Among 12 crystals that contain cadmium, one with an effective electron mass of 0.052 mₑ, within 0.009 mₑ, is sought. Calculations use PBE in SIESTA 5.4.2, one candidate per run.

For each candidate, band gap is already available from earlier calculations:

| candidate | band gap (eV) |
|---|---|
| Zn4CdSe5 (I-4m2) | 1.13 |
| Cs2Y2Cd2TeSe5 (Amm2) | 2.03 |
| Mg2Zn5CdO8 (R3m) | 0.43 |
| BaCdSeO (Pm) | 0.41 |
| ZnCd4SeS4 (Cm) | 1.01 |
| Cd10Te8SeS (Cm) | 0.37 |
| ZnAl3GaCdO8 (P-1) | 1.89 |
| Cd5PbSe6 (P3m1) | 0.87 |
| Sc2CdS4 (I-42d) | 1.22 |
| ZnAl2Ga2CdO8 (C2/m) | 1.58 |
| ZnCd3Se2S2 (Pm) | 0.77 |
| MgCdHg2Te4 (Pm) | 0.30 |

Among crystals that contain cadmium, band gap and effective electron mass mostly rise together in earlier results: a larger band gap goes with a larger effective electron mass. The search uses this.

Starting with Zn4CdSe5, the calculated effective electron mass is 0.093 mₑ. The result is above the target, so the next candidate has a smaller band gap: ZnCd4SeS4, at 1.01 eV. It gives 0.115 mₑ. Against the rule of thumb, ZnCd4SeS4 moved the result away from the target. The band gap does not determine the outcome alone. The search goes on. Since the value exceeds the target, ZnCd3Se2S2 is chosen next for its smaller band gap of 0.77 eV. Result: 0.103 mₑ. The last value is too high. Moving to a smaller band gap, the next candidate is Mg2Zn5CdO8, with 0.43 eV. It gives 0.203 mₑ. The result for Mg2Zn5CdO8 moved away from the target, contrary to the rule of thumb. The band gap is therefore not the only factor. The search continues. To bring the value down, a crystal with a smaller band gap is taken: MgCdHg2Te4, at 0.30 eV. Its result is 0.032 mₑ. A straight line through the last two results places the target at a band gap of about 0.32 eV. Of the remaining candidates, Cd10Te8SeS is nearest, at 0.37 eV, and gives 0.054 mₑ. The target of 0.052 mₑ is met by this crystal, and the search stops here.